Question: at which pressure does the volume per atom of RbBr (rock salt) reach 41.873 Å³, within 0.200 Å³? We answer this with PET-MAD-S 1.6 calculations in UPET. The list of possible settings is fixed: 0, 0.5, 1 and 2 GPa. Runs at other settings are not possible.

Starting point: 2 GPa. This gives 37.068 Å³.

So far the result is too low. From physics, pressure lowers the volume per atom. The next setting is chosen on the side this points to. 0.5 GPa gives 40.240 Å³.

From a linear estimate, the target lies at about −0.27 GPa. We pick 0 GPa, the nearest available setting, and get 41.750 Å³.

That is within the tolerance of the target. The search ends here.